A search among point defects in crystals that contain zirconium for a chosen substitution energy

Which of 10 point defects in crystals that contain zirconium has a substitution energy of 1.48 eV, within 0.30 eV? To find out, I calculated the substitution energy of the candidates one at a time with PBEsol in VASP 6.6.1. For each candidate, the change in volume per atom has been calculated previously and is given in the following table.

| candidate | crystal structure | defect | change in volume (%) |
|---|---|---|---|
| ZrCuSi2 | P4/nmm | Au-doped, cell of 32 atoms | 1.3 |
| Ba2ZrSnO6 | P4/mmm | N-doped, cell of 40 atoms | 0.6 |
| Sr2ZrTiO6 | I4/m | Bi-doped, cell of 40 atoms | 1.6 |
| Zr2HfN3 | P-3m1 | Nb-doped, cell of 24 atoms | -1.0 |
| Zr3Ge3N8 | R3 | Sb-doped, cell of 28 atoms | 2.0 |
| ZrTiSi4 | F222 | Nb-doped, cell of 36 atoms | -1.1 |
| ZrHf2TiN4 | Pmmm | Cl-doped, cell of 32 atoms | 3.3 |
| ScZr2InN4 | R3m | Ga-doped, cell of 32 atoms | -1.4 |
| ZrHfN2 | P-6m2 | Pb-doped, cell of 36 atoms | 2.4 |
| ZrTi2Pb3O9 | Pm | Nb-doped, cell of 30 atoms | 0.8 |

To choose the next candidate, I relied on earlier results for point defects in crystals that contain zirconium: those with a larger change in volume per atom mostly show a higher substitution energy.

The first candidate was Bi-doped Sr2ZrTiO6, for which the substitution energy came out as 8.33 eV.

To bring the value down, the next crystal needed a smaller change in volume per atom. I took Nb-doped ZrTiSi4, with -1.1 %, and the result was -0.21 eV.

From a linear estimate through the last two results, a change in volume per atom of about -0.6 % would be needed. The nearest candidate left was Nb-doped Zr2HfN3, at -1.0 %, giving 1.50 eV.

This is the crystal sought. The search took three runs in total.